The target is a maximum gap near the Fermi level of 2.878 eV, within 0.040 eV, among 11 antimony-doped crystals. Each candidate is calculated separately with PBE+D3(BJ) in GPAW.

Earlier calculations give the distance to the site's neighbours of each candidate:

| candidate | crystal structure | defect | mean distance to neighbours (Å) |
|---|---|---|---|
| Ga2TeSe | Cm | Sb-doped, cell of 36 atoms | 2.629 |
| Mo2TeSe3 | P3m1 | Sb-doped, cell of 24 atoms | 2.779 |
| ZrHfS4 | P2/m | Sb-doped, cell of 24 atoms | 2.596 |
| SnS2 | CdI2 type | Sb-doped, −2.4% biaxial strain in the (0001) plane, cell of 27 atoms | 2.601 |
| BaSnF4 | P4/nmm | Sb-doped, cell of 24 atoms | 2.159 |
| Mo2SeS3 | P-3m1 | Sb-doped, cell of 36 atoms | 2.794 |
| WMoSe4 | P-3m1 | Sb-doped, cell of 36 atoms | 2.720 |
| MoTeS | P6_3mc | Sb-doped, cell of 24 atoms | 2.815 |
| Ga2SeS | R3m | Sb-doped, cell of 28 atoms | 2.609 |
| GaSe | R3m | Sb-doped, −1% biaxial strain in the (0001) plane, cell of 28 atoms | 2.583 |
| Ga2CS | R3m | Sb-doped, cell of 28 atoms | 2.543 |

Among antimony-doped crystals, a larger distance to the site's neighbours mostly goes with lower values of maximum gap near the Fermi level, according to earlier results. The search uses this. The search starts with Sb-doped SnS2: 0.453 eV. That is too low, so a crystal with a smaller distance to the site's neighbours comes next: Sb-doped BaSnF4, with 2.159 Å. It gives 2.870 eV. That meets the target of 2.878 eV, and the search stops after two runs.